## Uniaxial stress of ScGa2InN4 (P-42m) as a function of strain along [100] under uniaxial stress

The aim is to find the strain along [100] under uniaxial stress for which ScGa2InN4 (P-42m) has a uniaxial stress of -1.31 GPa, with a tolerance of 0.20 GPa. Each run is a calculation with PBEsol in VASP. Calculations are available only at the following settings: -2, -1, +1 and +2 %.

A first calculation at +2 % yields 2.08 GPa. Given that the value is too high and that more stretching needs more tensile stress, the appropriate next setting is +1 %. It yields 1.00 GPa. From a linear estimate based on the last two runs, the target should lie at about -1.1 %. Running at -1 %, the closest available setting, gives -0.93 GPa. The step helped but did not reach the target, so we continue in the same direction to -2 %. The result is -1.78 GPa. No setting reaches the target. The neighbouring settings -2 % and -1 % give results on either side of -1.31 GPa, but neither is within the tolerance. The closer one is -1 %, with -0.93 GPa. A straight line between the two results reaches -1.31 GPa at about -1.4 %.